## Searching films that contain aluminium for a given band gap

The aim is to find, among 10 films that contain aluminium, a crystal whose band gap is 0.84 eV, to within 0.06 eV. Candidates are calculated one after the other using PBE in VASP. For each candidate, the mean nearest-neighbour distance is known from earlier calculations:

| candidate | crystal structure | film | mean nearest-neighbour distance (Å) |
|---|---|---|---|
| AlGaAsN(11-20) | P3m1 | 7.1 Å | 2.029 |
| Al4SbAs2P(11-20) | R3m | 10.2 Å | 2.452 |
| Al2NiCu2Ag(110) | P4mm | 4.3 Å | 2.501 |
| Al4Cu(001) | – | 12 Å, Al at the surface | 2.645 |
| Ti5Al2Si8(010) | – | 10 Å, Al at the surface | 2.526 |
| TiAlCoNi(110) | P4mm | 6.3 Å | 2.457 |
| Al3Ga2Sb4As(100) | Imm2 | 4.3 Å | 2.589 |
| AlGaWO6(100) | P-42_1m | 9.2 Å | 1.862 |
| AlB2N3(010) | Cm | 7.9 Å | 1.531 |
| Al3Cu2(10-10) | P-3m1 | 10.8 Å | 2.478 |

The choice here is guided by earlier results for films that contain aluminium, where a larger mean nearest-neighbour distance has mostly come with a smaller band gap.

First up is TiAlCoNi(110), with a result of 0.00 eV. To bring the value up, a crystal with a smaller mean nearest-neighbour distance is needed. AlGaAsN(11-20), with a mean nearest-neighbour distance of 2.029 Å, gives 0.86 eV. This crystal is within the tolerance, and the search is complete.